Calculations with SCAN+rVV10 in VASP are used to find the biaxial strain in the (100) plane for which HfO2 (P4_2/nmc) attains a density of 10.91 g/cm³, to within 0.03 g/cm³. The settings considered here are restricted to -2.4, -1.2, 0, +1.2 and +2.4 %.

Starting at 0 %, the calculation gives 10.77 g/cm³. It is known that stretching a crystal usually lowers its density. With the current value too low, the calculation was therefore repeated at -1.2 %, which yielded 10.92 g/cm³. This lies within the tolerance, and the search was concluded after two runs.